**Selecting from crystals that contain selenium by maximum zone-centre phonon frequency without LO shift**

The question was which of 14 crystals that contain selenium had a maximum zone-centre phonon frequency without LO shift of 202 cm⁻¹, within 20 cm⁻¹. The maximum zone-centre phonon frequency without LO shift was calculated for one candidate at a time with SevenNet-l3i5 in SevenNet 0.13.0.

Each candidate's mean atomic mass was available in advance and is shown in the table below.

```
candidate    structure  mean atomic mass (u)
ZnPbSe2           R-3m                 107.6
ZrTi3Se8         P-4m2                  72.2
Zn3TeSe2          Imm2                  80.3
PdSe         NiAs type                  92.7
TiSn3Se4S4        C2/m                  70.7
SnPbSeS            R3m                 109.2
Cd4TeSeS2           Cm                  90.0
Cd5SeS4           C2/m                  76.9
Sr2Au2SeSF2       P4mm                  89.8
Sn2SeO3           R-3m                  60.7
Li3InSe2          Cmme                  48.9
GeSb2Te2Se2      I-4m2                 104.2
Al4TeSeO4         Cmmm                  37.8
Hg4TeSe3          Cmmm                 145.9
```

Earlier results for crystals that contain selenium showed that those with a higher mean atomic mass mostly had a lower maximum zone-centre phonon frequency without LO shift, and this guided the choice of candidates. The first candidate was Hg4TeSe3, whose maximum zone-centre phonon frequency without LO shift came out as 138 cm⁻¹. This was too low, so a crystal with a lower mean atomic mass was tried next: SnPbSeS, with a mean atomic mass of 109.2 u. It gave 188 cm⁻¹. With 188 cm⁻¹, SnPbSeS met the target, and the search ended after two runs.